I want to find the pressure at which Zn2TeSe (P-4m2) has a density of 5.682 g/cm³, within 0.030 g/cm³. For this I use PET-MAD-S 1.6 in UPET. I can only run the calculation at 0, 2, 4 and 6 GPa, so I will restrict the search to these settings.

Starting at 0 GPa, I find 5.480 g/cm³. The value so far is too low. Since pressure raises the density, I move to 2 GPa, which gives 5.677 g/cm³. This is close enough to the target of 5.682 g/cm³, and the search ends after two runs.